Among 9 crystals with the rock-salt structure I want to find one with a formation energy of -1.89 eV/atom, within 0.10 eV/atom. The formation energy is computed with PW91 in SIESTA for one candidate after another.

From earlier calculations I already know the volume per atom of each candidate:

| candidate | volume per atom (Å³) |
|---|---|
| NbP | 16.5 |
| PdSi | 16.4 |
| SnC | 14.5 |
| LuS | 19.5 |
| YS | 21.2 |
| ScS | 17.7 |
| LaS | 25.8 |
| TaC | 11.3 |
| SiC | 8.5 |

Earlier results for crystals with the rock-salt structure show that those with a larger volume per atom mostly have a lower formation energy. I use this to guide my choice.

To begin, I calculate LaS and obtain a formation energy of -2.27 eV/atom. Since the value lies below the target, I choose a crystal with a smaller volume per atom. This is LuS (19.5 Å³), which gives -1.94 eV/atom. That is within the tolerance, so this is the crystal I was looking for.